At which biaxial strain in the (001) plane does the mean nearest-neighbour distance of Mg4Te3S (Cm) reach 2.626 Å, within 0.001 Å? This was determined by r2SCAN calculations in the unnamed plane-wave code. Results can be obtained at -1.5, -0.75, 0, +0.75 and +1.5 %, but not at intermediate or further settings.

The first run, at 0 %, gives 2.631 Å. So far the value is too high. It is known that stretching a crystal usually moves its atoms apart. The search therefore continues with −1.5 %, and the result is 2.620 Å.

A linear estimate from the last two results places the target near −0.68 %, so the next run is made at −0.75 %, yielding 2.625 Å. As this lies within the tolerance around the target value, 2.626 Å, the search stops here after three runs.